It is asked which of 9 crystals of space group Cm has a formation energy of -0.817 eV/atom, within 0.030 eV/atom. The formation energy is calculated with PBE+D3(BJ) in CP2K 2026.2 for one candidate at a time. For each candidate, the mean nearest-neighbour distance has already been calculated. The values are given below.

| candidate | mean nearest-neighbour distance (Å) |
|---|---|
| MgZn2CdSe4 | 2.50 |
| AlB5PN5 | 1.52 |
| As2P5I3 | 2.51 |
| ZnSiO3 | 1.75 |
| As2P5Br3 | 2.45 |
| Li3PSe3S | 2.25 |
| As2P5Cl3 | 2.39 |
| AlGaInAs3 | 2.49 |
| Al4As3P | 2.41 |

Among crystals of space group Cm, earlier results indicate that the formation energy is mostly higher where the mean nearest-neighbour distance is larger. The candidates are selected with this in mind.

A value of -0.117 eV/atom results for As2P5Cl3, the first candidate. The value is too high. The next candidate is therefore Li3PSe3S, whose mean nearest-neighbour distance is smaller, at 2.25 Å, and for which -0.816 eV/atom is obtained. The search is concluded with Li3PSe3S, whose value of -0.816 eV/atom satisfies the target of -0.817 eV/atom.